Goal: find the shear strain ε_xy at which the shortest interatomic distance of Mg2Ge (antifluorite) reaches 2.693 Å, within 0.001 Å. Calculations with LDA in the unnamed plane-wave code. We can compute at 0, +0.29, +0.57, +0.86, +1.14, +1.43, +1.71 and +2 %, and at no setting in between.

First run at 0 % gives 2.722 Å. Starting at an end of the range gave a value that was too high. That leaves settings on one side only. The next run uses +0.57 % and gives 2.714 Å. The last two runs put the target at about +2.07 % on a straight line. The closest setting, +2 %, gives 2.693 Å. That meets the target of 2.693 Å within tolerance. Search closed after three runs.